It is to be determined at which strain along [010] under uniaxial stress the transverse strain of GaInN2 (Pmn2_1) is -0.3 %, with a tolerance of 0.1 %. PBE calculations in VASP 6.6.1 are used for this. Runs are possible at -2, -1, +1 and +2 % and at no other settings.

A first run was made at -2 %, giving 0.6 %.
The value obtained so far is too high. Since a crystal that is stretched in one direction usually shrinks across it, the next run is made with -1 %, which gives 0.3 %.
A straight line through the last two runs reaches the target at about +1.0 %. The nearest available setting, +1 %, was run next and gave -0.3 %.
The result lies within the tolerance of the target, and no further runs are made. In total, three runs were required.